We want to find the pressure at which CaZrO3 (cubic perovskite) has a volume per atom of 13.673 Å³, give or take 0.020 Å³. To find it, we run r2SCAN calculations in the unnamed code. The available settings are limited to 0, 1.5, 3 and 6 GPa.

Our first try is at 0 GPa, which gives 13.904 Å³.

Our current value is too high, and pressure lowers the volume per atom. The search therefore moves to 1.5 GPa, which gives 13.783 Å³.

From a straight line through the previous two runs, the estimate is about 2.9 GPa. The next run is at 3 GPa, as near to it as we can get, giving 13.667 Å³.

This is close enough to the target, and no further runs are needed.

To close this part, the table below shows each of the runs in turn, in the order they were made.

```
pressure (GPa)  volume per atom (Å³)
0                             13.904
1.5                           13.783
3                             13.667
```